This report tracks a search: we vary the biaxial strain in the (001) plane for Pt (fcc) until its density reaches 20.91 g/cm³ within 0.03 g/cm³, calculating with PBE in SIESTA. At present the workflow accepts just the settings -3, -1.5, 0, +1.5 and +3 %.

At -3 %, the first calculation yields 21.13 g/cm³. The last run leaves the value too high. It is known that stretching a crystal usually lowers its density. Accordingly, the next run takes 0 %, giving 20.73 g/cm³.

By a linear estimate, the target lies at about -1.4 %. The run at -1.5 %, the nearest available setting, gives 20.92 g/cm³. The result matches 20.91 g/cm³ within the tolerance, and the search stops after three runs.